Suppose we need a crystal with a band gap of 3.905 eV, within 0.200 eV, from a set of 10 crystals of three elements. Calculations with r2SCAN in the unnamed plane-wave code are done for one candidate after another.

Earlier calculations provide the formation energy of each candidate, and we list these values here.

| candidate | formation energy (eV/atom) |
|---|---|
| Na2PdF4 (P2_1/c) | −2.33 |
| Nb6AlIr (Pm-3) | −0.38 |
| LaCN (C2/m) | −0.66 |
| PtIrW2 (Pmm2) | −0.28 |
| FeCoPd2 (F-43m) | 0.02 |
| TiTa2N3 (Amm2) | −1.39 |
| ZrGe3O8 (Cmmm) | −2.20 |
| Ca3MgO4 (P4/mmm) | −3.07 |
| Sr3Zr2O7 (I4/mmm) | −3.46 |
| Ti2SeS (P-6m2) | −1.41 |

Earlier results help here. Among crystals of three elements, those whose formation energy is higher mostly have a band gap that is smaller, and this guides the choice.

For Na2PdF4, the first candidate, the result is 1.550 eV. That falls short, so a crystal with a lower formation energy is next. For Sr3Zr2O7, with a formation energy of −3.46 eV/atom, we find 3.790 eV. That settles the search: this crystal is the one that was looked for.